### Search among crystals that contain oxygen for a target density

Which of 13 crystals that contain oxygen has a density of 7.17 g/cm³, within 0.20 g/cm³? The density is calculated for one candidate at a time with r2SCAN in the unnamed plane-wave code.

The mean atomic mass of each candidate is already known and is listed below.

```
candidate          mean atomic mass (u)
Sr2MgB2O6 (C2/m)                     29
MgO (P4_2/mnm)                       20
LuScNb2O8 (I-4m2)                    44
ZrHfTi2O8 (Pmm2)                     41
Gd3GaO6 (Cm)                         64
Hf6O (P-31c)                        155
PrO2 (fluorite)                      58
Sr2MgTeO6 (Fm-3m)                    42
LiAlO2 (P6_3/mmc)                    16
BaTi2SnO7 (Imma)                     42
RbTaO3 (Amm2)                        63
HfTi2VO8 (Pmm2)                      38
NaHf2BiO6 (R3)                       68
```

Earlier results for crystals that contain oxygen show that those with a higher mean atomic mass mostly have a higher density. This guides the choice.

The first candidate is NaHf2BiO6, with a calculated density of 8.48 g/cm³. The result exceeds the target. Next is a crystal with a lower mean atomic mass, PrO2 (58 u), which gives 7.27 g/cm³. This is the crystal sought, and the search ends.